Target minimum direct gap of BaSrTi2O6 (P4mm) and the biaxial strain in the (001) plane that yields it

We search for the biaxial strain in the (001) plane at which the minimum direct gap of BaSrTi2O6 (P4mm) reaches 2.19 eV within 0.02 eV, using PBEsol calculations in VASP. The available settings are limited to -1.5, 0, +1.5 and +3 %.

The first run, at +1.5 %, gives 2.01 eV. Since one run alone does not reveal the direction and the value is too low, we try +3 % next and obtain 1.91 eV. The last two runs define a straight line that meets the target at about -1.2 %. We therefore calculate at -1.5 %, the nearest option, which gives 2.38 eV. A linear estimate from the last two runs places the target near +0.3 %. We run the closest available setting, 0 %, and obtain 2.19 eV. This lies within the tolerance of the target, and the search ends here.